# Finding the share of O replaced by N at which TiIrO4 (Cmmm) reaches a wanted distance to the site's neighbours

At which share of O replaced by N does the distance to the site's neighbours of TiIrO4 (Cmmm) reach 2.0103 Å, within 0.0020 Å? We answer this with SevenNet-l3i5 calculations in SevenNet 0.13.0. Runs can be performed at 0, 3.12, 6.25 and 12.5 %, but not at any intermediate setting.

A first run at 0 % gives 1.9904 Å. Starting from an extreme setting, the first result came out too low. This leaves the settings on one side only, and the next run, with 3.12 %, yields 2.0049 Å. We moved in the right direction but fell short, and try 6.25 % next. It gives 2.0102 Å. This matches the target of 2.0103 Å within the tolerance, so the search ends.